This search looks for the biaxial strain in the (001) plane that gives ZrHfO4 (Cmmm) a minimum direct gap of 3.47 eV, allowing 0.02 eV. All runs are done in FLEUR with LDA. The geometries had been relaxed with PBEsol before the present calculations. For this search, runs are limited to -1.5, 0, +1.5 and +3 %.

The first run, at 0 %, gives 3.57 eV. Too high. A second run at +1.5 % is needed to see which way the value moves. It gives 3.46 eV. The result matches 3.47 eV within the tolerance. The search ends here.